Finding the strain along [010] under uniaxial stress that gives Ni4SiGe3 (Pm) a target uniaxial stress

The aim of this search is to find the strain along [010] under uniaxial stress at which the uniaxial stress of Ni4SiGe3 (Pm) reaches 1.3 GPa, within 0.1 GPa. Each run is a PET-OMAD-S calculation in UPET. The set of settings for which runs can be carried out is fixed to -2, -1, +1 and +2 %.

The first run, at −1 %, gives −0.5 GPa.

Because more stretching needs more tensile stress, and the value so far is too low, the workflow moves to +2 %. This run gives 1.2 GPa. The search is complete after two runs, because this value is within the tolerance.